Screening crystals that contain aluminium for a target Young's modulus

The question is which of 11 crystals that contain aluminium has a Young's modulus of 86 GPa, to within 5 GPa. Candidates are calculated one after the other with SevenNet-l3i5 in SevenNet.

Previous calculations have determined the mean nearest-neighbour distance of all candidates. The table gives these results.

```
candidate     structure  mean nearest-neighbour distance (Å)
LuYAl2O6         P2_1/c                               1.8565
TiAlAs2           P-4m2                               2.5002
Al4CSN2           I-42m                               1.9815
Mg2Sc2AlGaO8         Pm                               1.9612
AlGaIn3N5            Cm                               2.0090
GdAlGa2O6            Cm                               1.8859
InAlN2             P3m1                               1.9737
Al2CO               R3m                               1.9269
AlGa2As3          I-4m2                               2.4884
Al2In2Sb3P         Pmm2                               2.6192
AlGa6As4P3          R3m                               2.4228
```

Among crystals that contain aluminium, a larger mean nearest-neighbour distance mostly goes with a smaller value of the Young's modulus, according to earlier results. The search uses this relation.

The calculation begins with GdAlGa2O6 and yields 136 GPa.

The result is above the target. Moving to a larger mean nearest-neighbour distance leads to AlGaIn3N5, whose mean nearest-neighbour distance is 2.0090 Å. The calculation gives 167 GPa.

The result for AlGaIn3N5 moved away from the target, against the rule of thumb. The mean nearest-neighbour distance is therefore not all that counts. The search goes on. Since the result is too high, a candidate with a larger mean nearest-neighbour distance is chosen. AlGa6As4P3 has a mean nearest-neighbour distance of 2.4228 Å and gives 85 GPa.

This crystal meets the target of 86 GPa within the tolerance. Three runs were needed in total.